Calculations with rigid-ion Morse in LAMMPS 22 Jul 2025 are used to find the strain along [001] under uniaxial stress at which the density of Ba2ZrTiO6 (P4/mmm) comes to 6.18 g/cm³, within 0.01 g/cm³. Calculations can be run only at the settings -1, 0, +1 and +2 %, so the answer has to be taken from among these values.

At +2 %, the first run yields 6.09 g/cm³. It is known that stretching a crystal usually lowers its density. As the value obtained so far is too low, the search moves to 0 %, and the result there is 6.15 g/cm³. A straight line through the last two runs reaches the target at about -1.0 %. The nearest available setting is -1 %, which gives 6.18 g/cm³. This is close enough to the target to fall within the tolerance, and the search finishes with three runs.